### Choosing from crystals that contain aluminium by formation energy

The question is which of 10 crystals that contain aluminium has a formation energy of -0.85 eV/atom, within 0.06 eV/atom. The formation energy is calculated with AM05 in SIESTA, one candidate at a time.

For each candidate, the volume per atom is known from previous calculations:

```
candidate   structure  volume per atom (Å³)
CaAl2Ga2        P-3m1                  22.0
AlSb         P4_2/mnm                  31.3
YAlN2            R-3m                  11.4
AlInSbAs         Pmm2                  29.0
Al2NiRh       Heusler                  12.6
AlIn2SbN2        Imm2                  19.1
LaAlO3           R-3c                  10.9
Al2GaInSb4        R3m                  30.8
AlGa3As3N          Cm                  19.7
AlGa3H12         R-3m                  12.5
```

For crystals that contain aluminium, earlier results show a higher formation energy mostly in those with a larger volume per atom. The search follows this. First candidate: AlInSbAs, giving -0.18 eV/atom. Too high. I moved to a smaller volume per atom with CaAl2Ga2 (22.0 Å³), which gives -0.15 eV/atom. Contrary to expectation from volume per atom, the result for CaAl2Ga2 lies further from the target. The search continues with another candidate. Since the value is too high, the next choice is AlIn2SbN2, whose volume per atom is smaller at 19.1 Å³. The result is -0.06 eV/atom. Against the rule of thumb, AlIn2SbN2 moved the value away from the target. The volume per atom evidently does not decide alone. I continued from there. Since the value is too high, the next choice is Al2NiRh, whose volume per atom is smaller at 12.6 Å³. The result is -0.83 eV/atom. This is the crystal I was looking for, so the search ends here.